This memo tracks a search: for NiPdPt2Ge4 (Pm), what pressure brings the change in volume per atom to −1.78 % within 0.10 %? Each run uses WC in SIESTA 5.4.2. For this study, runs are limited to 1.5, 3, 4.5 and 6 GPa, with nothing in between.

First up is 1.5 GPa, giving −0.95 %. Run one was already at the end of the range, and the value was too high. That leaves one direction to go, so the next run used 3 GPa. Result: −1.81 %. The search ends here, since this is within the tolerance. Total: two runs.